Here there are 12 crystals that contain sulfur, and the goal is the one whose bulk modulus comes to 66.6 GPa, within 0.8 GPa. Each candidate is calculated separately with HSE06, using the unnamed plane-wave code. To start with, this is the volume per atom of each candidate from earlier calculations:

```
candidate          volume per atom (Å³)
ZnGa2CdCu2S6 (P1)                20.146
Ga4Cu2P2SeS3 (C2)                19.959
ZnS (wurtzite)                   19.982
LiCdAgSiS4 (I-4)                 21.475
Y2S3 (P-3m1)                     23.335
CdPb3S4 (Pm-3m)                  25.112
CdCuAgSiS4 (I-4)                 20.873
Ga4Cu2P2Se3S (C2)                21.000
CdS (rock salt)                  20.271
La4TeSO4 (Cmmm)                  21.115
ZnS (R3m)                        19.973
Mg2Cd3S5 (I-4m2)                 24.322
```

We lean on earlier results for crystals that contain sulfur here, which show that those with a larger volume per atom mostly have a lower bulk modulus. The first candidate is ZnS (wurtzite), with a bulk modulus of 74.7 GPa. The value lies above the target. A crystal with a larger volume per atom should help, so LiCdAgSiS4 (21.475 Å³) is next, giving 51.1 GPa. The linear estimate from the last two results is a volume per atom of about 20.494 Å³. Of those left, CdS is nearest, with 20.271 Å³, and it comes out at 80.8 GPa. A straight line through the last two results puts the target at a volume per atom of about 20.847 Å³. Among the candidates left, CdCuAgSiS4 comes nearest with 20.873 Å³, and it gives 67.1 GPa. That settles it: this crystal is the one we were looking for.